### Crystals that contain sulfur: selecting by minimum direct gap

Which of these 8 crystals that contain sulfur has a minimum direct gap of 4.41 eV, within 0.04 eV? Each candidate is calculated in turn, with optB88-vdW in SIESTA 5.4.2. Structures: relaxed first with HSE06+D3, a separate method.

For each candidate the mean atomic mass is available in advance:

```
candidate    structure  mean atomic mass (u)
Bi2Sb2Te3S3         Pm                114.05
Al2Bi2Te3S3         Pm                 95.09
H4CSN2          P2_1/c                  9.51
Bi2Te2S           R-3m                141.04
Y2Bi2Te3S3          Pm                107.48
In2Bi2Te3S3         Pm                112.66
La2Te2S           R-3m                113.02
P2Te2S            R-3m                 69.84
```

The choice rests on earlier results for crystals that contain sulfur. In these, the minimum direct gap mostly falls as the mean atomic mass rises.

1. For Bi2Sb2Te3S3, the first candidate, the calculation gives 0.25 eV.
2. The value falls short. The choice moves to a lower mean atomic mass: P2Te2S, at 69.84 u. It gives 0.73 eV.
3. The result is below the target. So the next pick is H4CSN2, with a lower mean atomic mass of 9.51 u. It gives 4.40 eV.

That is close enough to 4.41 eV. This crystal is the answer.